**The density of states near the Fermi level across films that contain tungsten and the crystal closest to a target**

Out of 15 films that contain tungsten, we want the one with a density of states near the Fermi level of 0.364 states/eV per atom, within 0.030 states/eV per atom. Candidates are calculated in turn with PBE, using GPAW.

The table shows the mean nearest-neighbour distance of every candidate, taken from earlier calculations.

| candidate | crystal structure | film | mean nearest-neighbour distance (Å) |
|---|---|---|---|
| W3Mo4(001) | C2/m | 10.5 Å | 2.634 |
| W5Mo2(001) | C2/m | 5.3 Å | 2.584 |
| W3Mo2(100) | – | 13 Å, W at the surface | 2.645 |
| TaW2Si6(001) | Fmmm | 20.7 Å | 2.602 |
| WMo3(110) | Cmme | 6.5 Å | 2.610 |
| Ta5WC6(010) | Cmmm | 6.7 Å | 2.160 |
| AlWN2(11-20) | P3m1 | 4.5 Å | 1.879 |
| WMo6(001) | C2/m | 15.7 Å | 2.654 |
| WMo(010) | Cmmm | 11.3 Å | 2.689 |
| VW2Si6(001) | Fmmm | 13.6 Å | 2.543 |
| WMoN2(110) | I4mm | 6.0 Å | 2.015 |
| CoNiW2(110) | Pmmm | 10.9 Å | 2.581 |
| NbWMo(001) | Cmcm | 9.1 Å | 2.708 |
| W5Si5Ge3Sn2(100) | – | 8 Å, Sn at the surface | 2.612 |
| WMoSi2Ge2(010) | Amm2 | 4.6 Å | 2.550 |

We can use what is known for films that contain tungsten. In earlier results, those with a larger mean nearest-neighbour distance mostly had a higher density of states near the Fermi level, so that is how we pick.

The first candidate is W5Si5Ge3Sn2(100), and its density of states near the Fermi level comes out as 0.546 states/eV per atom.

Since that is too high, we choose VW2Si6(001), with a smaller mean nearest-neighbour distance of 2.543 Å, and obtain 0.561 states/eV per atom.

That run for VW2Si6(001) moved away from the target. Mean nearest-neighbour distance does not settle it by itself, and we carry on. Since that is too high, we choose Ta5WC6(010), with a smaller mean nearest-neighbour distance of 2.160 Å, and obtain 0.433 states/eV per atom.

A linear estimate through the last two points suggests a mean nearest-neighbour distance near 1.954 Å. WMoN2(110), with 2.015 Å, is the nearest candidate left, and it gives 0.341 states/eV per atom.

That is close enough to 0.364 states/eV per atom. This crystal is the answer, and the search took four runs.